# Tuning the band gap of SnO2 (P4_2/mnm) through the thickness of a film with (100) faces

Using PBEsol in Quantum ESPRESSO, we look for the thickness of a film with (100) faces that brings the band gap of SnO2 (P4_2/mnm) to 1.645 eV, within 0.020 eV. We're limited here, because the only settings available for a run are 4.8, 7.2, 9.5 and 11.9 Å.

First we try 9.5 Å. That gives 1.594 eV. That's below the target. Since one run can't tell us the direction, we add a run at 4.8 Å, which gives 1.835 eV. So the target lies between the results at 4.8 Å and 9.5 Å, and the next run goes at 7.2 Å, in between. It gives 1.636 eV. That is within the tolerance of the target, so the search stops here.